PBE calculations with GPAW locate the thickness of a film with (001) faces giving HfO2 (I4_1/amd) an electron affinity of 2.308 eV (tolerance 0.010 eV). The accessible settings are restricted to 5.3, 7.9, 10.6 and 13.2 Å.

We begin at 5.3 Å and obtain 2.057 eV. The opening run at an extreme setting came out too low, which leaves settings on one side only. At 7.9 Å, the value is 2.195 eV.

The step went the right way but not far enough, so 10.6 Å follows. It gives 2.307 eV. This satisfies the tolerance, and the search is complete after three runs.